Crystals that contain silver screened for a target Debye temperature

There are 13 crystals that contain silver to choose from. The aim is a Debye temperature of 164 K, within 6 K. Candidates are calculated one after the other with SevenNet-0 in SevenNet.

The table gives the mean atomic mass of each candidate. These values are known in advance.

| candidate | structure | mean atomic mass (u) |
|---|---|---|
| ZnAg2PbS4 | I-42m | 77.07 |
| Cu4Ag5 | I4/mmm | 88.17 |
| ZnAg2GeSe2S2 | Fmm2 | 71.98 |
| Ni3Ag3Au2Sn4 | P2/m | 114.04 |
| Li7AgO4 | Cm | 18.37 |
| YAgSeO | R3m | 72.94 |
| Cu2AgSn | Amm2 | 88.42 |
| Zn2InAgS4 | I-42m | 60.21 |
| Ag2HgGeSe2S2 | Fmm2 | 88.88 |
| NiAgIr2 | P4mm | 137.75 |
| Cu3Ag6Pd3Sn4 | Cm | 102.00 |
| Cu3Ag3Au2Sn4 | P2/m | 115.25 |
| GaInAg2Se4 | P222_1 | 89.52 |

Among crystals that contain silver, a higher mean atomic mass mostly goes with a lower Debye temperature. We use this to guide the search. The starting candidate is Ni3Ag3Au2Sn4. The value obtained is 128 K. The value is too low. A lower mean atomic mass is called for, so GaInAg2Se4 comes next (89.52 u). The result is 162 K. This crystal meets the requirement, and the search ends.